## The maximum atomic spin moment of films with (001) faces that contain copper and the search for a target value

Which of 8 films with (001) faces that contain copper has a maximum atomic spin moment of 0.598 μB, within 0.050 μB? The maximum atomic spin moment is calculated with r2SCAN in VASP 6.6.1, one candidate at a time. The crystal structures were relaxed beforehand with PBEsol. Each candidate's density of states near the Fermi level, taken from earlier calculations, is listed below.

```
candidate        crystal structure                     film  DOS within 0.2 eV of the Fermi level (states/eV per atom)
CoCu5(001)                    P2/m                    6.2 Å                                                        0.5
Co2Ni2CuPt(001)                  –  10 Å, Cu at the surface                                                        0.8
CoCuAg(001)                      –  11 Å, Ag at the surface                                                        0.7
CoCu2(001)                  I4/mmm                   22.0 Å                                                        0.7
MnCu2Sn(001)                  Cmcm                    4.3 Å                                                        0.4
NiCu(001)                     C2/m                    3.8 Å                                                        1.0
Co2NiCu2(001)                 Immm                   18.6 Å                                                        0.8
Ni2CuPt(001)                     –   8 Å, Pt at the surface                                                        1.0
```

Earlier results for films with (001) faces that contain copper show that those with a higher density of states near the Fermi level mostly have a smaller maximum atomic spin moment. This guides the choice.

1. For CoCuAg(001), tried first, the maximum atomic spin moment comes out at 1.872 μB.
2. Too high, hence NiCu(001), with density of states near the Fermi level 1.0 states/eV per atom, which is higher. It gives 0.609 μB.

This is the crystal sought. The search took two runs.